Which of 9 crystals that contain lanthanum has a volume per atom of 13.982 Å³, within 0.600 Å³? The volume per atom is calculated for one candidate at a time with LDA in VASP. The table lists the known mean atomic mass of every candidate.

```json
[
  {"candidate": "La2O3", "structure": "P-3m1", "mean atomic mass (u)": 65.16},
  {"candidate": "LaScAl2O6", "structure": "P4/mmm", "mean atomic mass (u)": 33.38},
  {"candidate": "LaScAl2O6", "structure": "R32", "mean atomic mass (u)": 33.38},
  {"candidate": "LaAlO3", "structure": "R-3c", "mean atomic mass (u)": 42.78},
  {"candidate": "La3YSe4", "structure": "Pm-3m", "mean atomic mass (u)": 102.69},
  {"candidate": "LaScO3", "structure": "P-6m2", "mean atomic mass (u)": 46.37},
  {"candidate": "La2TiNiO6", "structure": "Fm-3m", "mean atomic mass (u)": 48.04},
  {"candidate": "La2LuAlO6", "structure": "R-3", "mean atomic mass (u)": 57.58},
  {"candidate": "LaDyZnCd", "structure": "F-43m", "mean atomic mass (u)": 119.80}
]
```

The choice follows a trend from earlier results for crystals that contain lanthanum: where the mean atomic mass is higher, the volume per atom is mostly larger as well.

The search starts with LaScO3, which yields 17.868 Å³. The value is too high. Moving to a lower mean atomic mass, we take LaScAl2O6 (P4/mmm), whose mean atomic mass is 33.38 u, and obtain 9.836 Å³. A linear estimate from the last two results places the target near a mean atomic mass of 40.09 u. The closest candidate left is LaAlO3, at 42.78 u, which yields 10.537 Å³. No untried candidate has a mean atomic mass between 42.78 u and 46.37 u, which is where the results and the search rule place the wanted crystal. The search therefore stops here. Of all results, the one for LaAlO3 came closest, with 10.537 Å³.